### Screening of crystals of space group Cm that contain sulfur for a specified band gap

We sought to identify which of 11 crystals of space group Cm that contain sulfur has a band gap of 2.456 eV, to within 0.060 eV, by calculating the band gap of one candidate at a time with PBE+D3(BJ) in CP2K.

The volume per atom of each candidate, as obtained in earlier calculations, appears in the table below.

```
candidate   volume per atom (Å³)
Li3PSe3S                   20.99
In6TeSe3S2                 29.56
Cd6Te3Se2S                 31.29
InBiS3                     23.63
Li3PSeS3                   19.35
Ge2SeS3                    26.02
Zn4TeS3                    21.64
Cd6TeSe2S3                 28.16
Cd3Se2S                    27.60
InBi2SbS6                  23.75
Ge2Se3S                    27.74
```

Among crystals of space group Cm that contain sulfur, earlier results show that a larger volume per atom generally goes with a smaller band gap. This trend guided the choice of candidates.

The search started with InBiS3, yielding 0.942 eV. The result lies below the target. The next candidate, Li3PSeS3, has a smaller volume per atom (19.35 Å³) and gave 2.443 eV. This crystal thus satisfies the target of 2.456 eV and concludes the search.